For ZnIn2Se4 (P-42m), the share of Se replaced by S is varied until the calculated effective hole mass equals 0.304 mₑ within 0.008 mₑ. All runs use PBEsol in VASP. Only the following settings can be evaluated: 0, 25, 50, 75 and 100 %.

An initial run is made at 0 % and gives 0.253 mₑ. The opening run was placed at the end of the range and returned a value below the target. This leaves candidate settings on one side only. The run at 25 % follows and yields 0.277 mₑ. A linear estimate from the last two runs places the target near 53 %. The run is therefore made at 50 %, the closest available setting, and gives 0.304 mₑ. The result is close enough to the target, and the search stops after three runs.